Screening crystals that contain yttrium by formation energy

Among 9 crystals that contain yttrium, which one reaches a formation energy of −3.5177 eV/atom, within 0.0800 eV/atom? Calculations with r2SCAN in VASP go through them one at a time. Earlier calculations already give the mean nearest-neighbour distance of each candidate:

| candidate | structure | mean nearest-neighbour distance (Å) |
|---|---|---|
| Y4HfSi3O14 | R-3m | 1.911 |
| YAs | CsCl type | 3.094 |
| YCr2B6 | Immm | 1.934 |
| YTaS4 | C2/c | 2.431 |
| YCo3 | R-3m | 2.501 |
| Cs2YAgI6 | P4/mmm | 3.183 |
| YSc3Al2N6 | Pmm2 | 2.143 |
| YCuO2 | P6_3/mmc | 1.932 |
| Y4As2Se3 | P-6m2 | 2.834 |

In earlier results for crystals that contain yttrium, a higher formation energy mostly came with a larger mean nearest-neighbour distance, so the mean nearest-neighbour distance serves as a guide.

First up is YCuO2, which gives −2.6417 eV/atom. That is too high, so a crystal with a smaller mean nearest-neighbour distance is next: Y4HfSi3O14, whose mean nearest-neighbour distance is 1.911 Å. It gives −3.5341 eV/atom. This crystal meets the target, so the search is done.